Using MACE-MPA-0 in MACE 0.3.16, we calculate the maximum zone-centre phonon frequency without LO shift of 10 crystals of three elements one at a time until one reaches 287 cm⁻¹, within 10 cm⁻¹.

The next table collects the volume per atom for each candidate, as found in earlier calculations.

| candidate | volume per atom (Å³) |
|---|---|
| TaVN2 (Amm2) | 9.9 |
| SiGe2Pb (Pmm2) | 26.5 |
| LiNb2O5 (Cmmm) | 12.8 |
| TiAlIr4 (F-43m) | 16.0 |
| TaInB4 (Pmmm) | 10.2 |
| ZrCoAs (half-Heusler) | 16.6 |
| CuSbSe2 (R3m) | 26.8 |
| Sc4CoIr7 (C2/m) | 16.4 |
| Ge6SnPb (Pm) | 26.9 |
| WMo4C5 (Amm2) | 10.3 |

Earlier results on crystals of three elements point to a trend: where the volume per atom is larger, the maximum zone-centre phonon frequency without LO shift is mostly lower. This trend guides the choice.

For TaInB4, our first candidate, the maximum zone-centre phonon frequency without LO shift is 780 cm⁻¹. Since the value lies above the target, we move to a larger volume per atom and take Ge6SnPb, at 26.9 Å³. It yields 238 cm⁻¹. Linear estimate: a volume per atom of about 25.4 Å³. Among the remaining crystals, SiGe2Pb (26.5 Å³) comes nearest, and its result is 294 cm⁻¹. That value matches the target, 287 cm⁻¹, and the search ends after three runs.